**Biaxial strain in the (0001) plane as a means of setting the volume per atom of ScZnAlO4 (R3m)**

Using MACE and MACE-MPA-0, a series of runs was performed on ScZnAlO4 (R3m) to locate the biaxial strain in the (0001) plane at which its volume per atom equals 10.886 Å³ within 0.030 Å³. Calculations are available only at -2, -1, 0, +1 and +2 %.

The value obtained at 0 %, the starting point, is 11.145 Å³. The result up to this point is too high. Given that stretching a crystal usually gives it more volume, the setting −2 % is taken next, and it gives 10.888 Å³. The tolerance is satisfied with this run, which concludes the search after two runs.